This section determines the share of I replaced by Br required for CdHg3I8 (Pmm2) to reach a formation energy of -0.719 eV/atom within 0.004 eV/atom. All runs were performed in Quantum ESPRESSO 7.5 at the PBE+D3(BJ) level. Only the settings 0, 37.5, 62.5, 75 and 100 % can be used for the runs.

The first setting tested was 37.5 %, giving -0.664 eV/atom. The value exceeds the target, and with a single point the direction of change is unknown. A second calculation at 75 % gave -0.700 eV/atom. Joining the last two results by a straight line puts the target at roughly 95 %. At 100 %, the nearest available setting, the result was -0.719 eV/atom. The target is thus reached at 100 %, with -0.719 eV/atom, after three runs.